This search looked for a crystal among 10 crystals that contain cadmium whose band gap was 0.9 eV to within 0.1 eV. Each candidate was calculated separately with PBEsol in Quantum ESPRESSO. For each candidate, formation energy was available from earlier calculations and is shown here.

```
candidate	formation energy (eV/atom)
Cd2TeS (P3m1)	-0.4484
Ti3CdNi3Si2 (Amm2)	-0.5277
MgZnCd2Se4 (Amm2)	-0.7345
CsLaCdN2 (Cmc2_1)	-0.3447
Ta2ZnCd3N6 (C2/m)	-0.2452
Mg4Cd3O7 (Imm2)	-1.9362
Cd4AuRh (I422)	-0.1269
MgCdSe2 (I-42d)	-0.8818
Cd2HgF6 (P-3m1)	-1.9094
Cd3HgTe2SeS (P3m1)	-0.3701
```

Earlier results for crystals that contain cadmium showed that those with a higher formation energy mostly had a smaller band gap. This guided the choice of candidates.

The first calculation, for Cd4AuRh, gave 0.0 eV. Since the last result fell short of the target, MgCdSe2 was tried next, as its formation energy of -0.8818 eV/atom was lower. It gave 1.5 eV. A straight line through the last two results gave about -0.5798 eV/atom for the formation energy at the target. The candidate left closest to this was Ti3CdNi3Si2, at -0.5277 eV/atom, and it gave 0.0 eV. The last two results, joined by a straight line, suggested a formation energy of about -0.7402 eV/atom. The next run was therefore for MgZnCd2Se4, at -0.7345 eV/atom, and gave 1.0 eV. MgZnCd2Se4 met the target with 1.0 eV, after four runs.